# Finding a crystal with the right band gap among films that contain aluminium

Which of these 11 films that contain aluminium has a band gap of 2.257 eV, give or take 0.090 eV? We go through them one by one, computing the band gap with PBEsol in VASP 6.6.1. To start with, this is the mean nearest-neighbour distance of each candidate from earlier calculations:

```
candidate          crystal structure                    film  mean nearest-neighbour distance (Å)
Al6CoNiRu(11-20)                P3m1                   8.1 Å                               2.3983
Sc2AlGa3N6(10-10)               P31m                   4.9 Å                               1.9068
AlN(110)                 zinc blende                  10.8 Å                               1.8553
Al2GaP3(010)                    Imm2                  17.4 Å                               2.3510
Sc2AlIn3N6(010)                 C2/m                  14.4 Å                               2.1452
AlNiRu(001)                     Cmcm                   7.5 Å                               2.4920
AlGaAsN(11-20)                  P3m1                   3.6 Å                               1.9592
Al4Ni3(001)                     C2/m                   4.5 Å                               2.3767
AlCo(001)                      P2_13                   4.5 Å                               2.3331
NaAlSi(100)                   P4/nmm                   4.1 Å                               2.5928
MnAlNi2(110)                       –  8 Å, Mn at the surface                               2.4196
```

For films that contain aluminium, earlier results show that the mean nearest-neighbour distance and the band gap mostly move in opposite directions, with a larger mean nearest-neighbour distance going along with a smaller band gap, and that guides the search.

We start with AlN(110), and its band gap comes out as 2.575 eV. The value lies above the target. A crystal with a larger mean nearest-neighbour distance should help, so AlGaAsN(11-20) (1.9592 Å) is next, giving 2.247 eV. This is the one we wanted, and the search ends after two runs.